For Zr2SiGeO8 (I-4m2), the biaxial strain in the (110) plane was sought at which the density equals 5.054 g/cm³ to within 0.007 g/cm³, using LAMMPS with rigid-ion Morse. No settings other than -1, 0, +1 and +2 % are accessible in the calculations.

An initial calculation at +2 % resulted in 4.913 g/cm³. As the result is too low and stretching a crystal usually lowers its density, the search was moved accordingly. With 0 %, 5.004 g/cm³ was obtained.

Joining the last two results by a straight line puts the target at roughly −1.1 %. At −1 %, the nearest available setting, the result was 5.053 g/cm³. This lies within the tolerance, and the search was completed.